**Which of the crystals of space group Cmmm has the wanted mean nearest-neighbour distance**

There are 9 crystals of space group Cmmm to choose from. The target is a mean nearest-neighbour distance of 2.2652 Å, with a tolerance of 0.0300 Å. The candidates are calculated one after another with MACE-MPA-0 in MACE.

The table below shows the known mean atomic mass of each candidate.

```
candidate  mean atomic mass (u)
NbFeO4                       35
TiFeH2                       26
FeNi2Pt                      92
NbW3Si8                      72
Mn3Zn2Au                     82
HfTaO4                       71
Cr4CN3                       33
VCdO3                        42
MgNiF4                       26
```

Among crystals of space group Cmmm, a higher mean atomic mass mostly goes with a larger mean nearest-neighbour distance. This is known from earlier results. It helps us choose the next candidate.

1. The first crystal to be calculated is HfTaO4. It gives 2.0579 Å.
2. This result is too low. So the next candidate should have a higher mean atomic mass. I chose Mn3Zn2Au, with a mean atomic mass of 82 u. It gives 2.6848 Å.
3. I drew a straight line through the last two results. It meets the target at a mean atomic mass of roughly 75 u. NbW3Si8 is nearest to this, with 72 u, and gives 2.6181 Å.

After three runs, no matching crystal was found. The search rule and the earlier results set the expected mean atomic mass between 71 u and 72 u. However, no untried candidate has a mean atomic mass in this interval. The nearest result belongs to HfTaO4, with a value of 2.0579 Å.